For ZnTe (zinc blende), the aim is a lattice parameter a of 6.04 Å, within 0.01 Å. The question is what pressure gets there, and PET-OMat-S+D3(BJ) calculations in UPET answer it. Runs are possible at 0, 1, 2 and 4 GPa, and at no other settings.

A first calculation is made at 0 GPa. It returns 6.09 Å. It is well established that pressure usually shortens the lattice parameters. Given that the current value is too high, 1 GPa is the natural next choice, and it yields 6.05 Å. That meets the target within the tolerance, so no further runs are needed.